Locating the pressure at which ScAgF4 (P4/mmm) reached the desired band gap

For ScAgF4 (P4/mmm), the aim was to find the pressure at which the band gap came to 2.130 eV, to within 0.020 eV. This was done by calculations with PBEsol, using Quantum ESPRESSO 7.5. Only the settings 0, 4, 8 and 16 GPa were open to calculation.

A first run was made at 0 GPa. It gave 2.307 eV. The first run used the extreme setting at one end of the available range, and its value was already too high. Only settings on one side of it could therefore bring the value down, and the next run used 8 GPa, which gave 2.126 eV. The result was therefore close enough to the target of 2.130 eV, and no further runs were made. Between the runs, a value of exactly 2.130 eV was estimated to lie at about 7.82 GPa.